For Hf3Ti2N5 (C2/m), the biaxial strain in the (100) plane that gives a strain normal to the plane of 1.2 %, within 0.1 %, is sought with PBE calculations in the unnamed plane-wave code. The search is limited to runs at -1.5, -0.75, +0.75 and +1.5 %.

A first calculation at +1.5 % yields -1.1 %. Because a crystal that is stretched in a plane usually gets thinner across it, a value that is too low points to -0.75 %. That setting gives 0.6 %. A straight line through the last two runs reaches the target at about -1.54 %. The nearest available setting, -1.5 %, gives 1.2 %. That is close enough to 1.2 %, within tolerance, so no further run is made.